# Reaching a wanted volume per atom in GaAs (zinc blende) by adjusting the pressure

For GaAs (zinc blende), we look for the pressure that brings the volume per atom to 20.8 Å³, allowing a deviation of 0.1 Å³, and we do so by running r2SCAN calculations in VASP 6.6.1. The only settings at which we can run the calculation are 0, 2, 4, 6 and 8 GPa.

At 0 GPa, the first calculation gives a value of 22.7 Å³. So far the result is too high. Physics tells us that pressure lowers the volume per atom, and following that hint we move to 2 GPa, where the value comes out at 22.2 Å³. A straight line through the last two runs reaches the target at about 7.6 GPa. The nearest available setting is 8 GPa, which gives 20.8 Å³. Since this is within the tolerance of the target, the search ends at this point.